The search looks for the biaxial strain in the (0001) plane that brings the minimum direct gap of AlGa2As3 (P3m1) to 0.775 eV within 0.010 eV, using PBEsol calculations in VASP 6.6.1. The available settings are -2.25, -1.5, -0.75 and 0 %. Runs at other settings are not possible.

Run 1 at 0 %: 0.685 eV. The value from the first run, made at an end of the range, is too low. The settings left all lie on one side. The next run uses -0.75 % and yields 0.751 eV. Continuing in the same direction to -1.5 % gives 0.804 eV. The target 0.775 eV lies between the results for the neighbouring settings -1.5 % and -0.75 %, but neither is within the tolerance. The closest is -0.75 %, with 0.751 eV. A straight line between the two results reaches the target at about -1.09 %.

The complete list of runs, in chronological order, is as follows.

| strain (%) | minimum direct gap (eV) |
|---|---|
| 0 | 0.685 |
| -0.75 | 0.751 |
| -1.5 | 0.804 |